# Matching a target density in MgFeO3 (R-3) by varying the biaxial strain in the (0001) plane

For MgFeO3 (R-3), a density of 4.309 g/cm³ is wanted, within 0.010 g/cm³. The biaxial strain in the (0001) plane that gives it is found from PBE calculations in VASP. The runs are limited to 0, +1.5, +3 and +4.5 %.

The starting point is 0 %. There, 4.381 g/cm³ is found. The present value is too high. The side to search is set by a known relation: stretching a crystal usually lowers its density. Accordingly +3 % is used. It yields 4.225 g/cm³. The last two runs are joined by a straight line. It meets the target at about +1.4 %. At +1.5 %, the nearest setting, 4.303 g/cm³ is found. The result is close enough to 4.309 g/cm³, and the search is complete.